Calculations with r2SCAN in the unnamed plane-wave code are used to locate the strain along [001] under uniaxial stress at which the density of NbC (rock salt) equals 7.66 g/cm³ to within 0.01 g/cm³. Runs are available only at -0.75, 0, +0.75 and +1.5 %.

At +0.75 %, the starting point, the result is 7.70 g/cm³. Because stretching a crystal usually lowers its density, a value that is too high calls for a move toward +1.5 %. That run gives 7.66 g/cm³. The result matches the target of 7.66 g/cm³ within the tolerance, so the search stops after two runs.